Screening films that contain magnesium by ionisation energy

We search 11 films that contain magnesium for an ionisation energy of 4.18 eV, within 0.09 eV, calculating one candidate at a time with PBEsol in Quantum ESPRESSO.

We already know the band gap of each candidate from previous calculations. The values are as follows.

\begin{tabular}{lrrr}
\hline
candidate & crystal structure & film & band gap (eV) \\
\hline
Mg3ZnS4(11-20) & R-3m & 3.6 Å & 3.15 \\
MgO2(11-20) & R-3m & 4.8 Å & 1.98 \\
MgC2(001) & I4/mmm & 14.1 Å & 1.81 \\
Mg2SeS(11-20) & R-3m & 9.4 Å & 1.07 \\
MgTiBi2O6(11-20) & R-3 & 5.6 Å & 3.11 \\
MgGeN2(010) & Pna2\_1 & 10.0 Å & 2.17 \\
MgZnPI(11-20) & P3m1 & 4.3 Å & 2.25 \\
Mg3P2(111) & Pn-3m & 3.5 Å & 1.15 \\
MgZn3Cd2S6(10-10) & P31m & 11.7 Å & 2.23 \\
Li2MgPb(0001) & P6\_3/mmc & 4.3 Å & 0.25 \\
MgS(001) & rock salt & 15.5 Å & 2.76 \\
\hline
\end{tabular}

For films that contain magnesium, earlier results link a larger band gap to a higher ionisation energy in most cases. We let this steer the search.

We begin the search with Mg3ZnS4(11-20) and obtain 6.34 eV.

Since the value lies above the target, we move to a smaller band gap and take Mg3P2(111), at 1.15 eV. It yields 4.19 eV.

That value matches the target, 4.18 eV, and the search ends after two runs.